The aim is to find the share of Pt replaced by Pd at which the lattice parameter c of PtGe (Pnma) equals 6.165 Å to within 0.006 Å. I use PBEsol calculations carried out with GPAW. The settings available to me were 0, 25, 50, 75 and 100 %, and I have no results in between.

The initial run at 100 % gives a value of 6.221 Å. I began at an extreme of the setting range and obtained a value above the target. That left settings on one side only, and I continued with 50 %, which yielded 6.137 Å. Drawing a straight line through the two most recent results, I place the target at about 67 %. The calculation at 75 %, the closest setting available, yields 6.164 Å. This is close enough to 6.165 Å to meet the tolerance, and I stopped there.